The task: find the biaxial strain in the (0001) plane at which WN (WC type) has a Fermi velocity of 7.165 ×10⁵ m/s, within 0.030 ×10⁵ m/s. We calculate with r2SCAN in VASP. The answer has to come from a fixed set of settings, because runs are possible only at -1.2, 0, +1.2 and +2.4 %.

A first calculation at 0 % gives 7.287 ×10⁵ m/s. The value lies above the target. A single run gives no direction, so we add a second run at -1.2 %, which gives 7.414 ×10⁵ m/s. If we draw a straight line through the last two results, it hits the target near +1.2 %. At +1.2 %, the nearest setting, we obtain 7.248 ×10⁵ m/s. The last two runs, joined by a straight line, put the target at about +2.4 %. We take +2.4 % as the nearest setting and find 7.114 ×10⁵ m/s. The search ends without a match. Between the neighbouring settings +1.2 % and +2.4 % the result crosses 7.165 ×10⁵ m/s, yet both miss the tolerance. +2.4 % gives the nearest value, 7.114 ×10⁵ m/s, and the crossing lies at about +1.9 % by linear interpolation.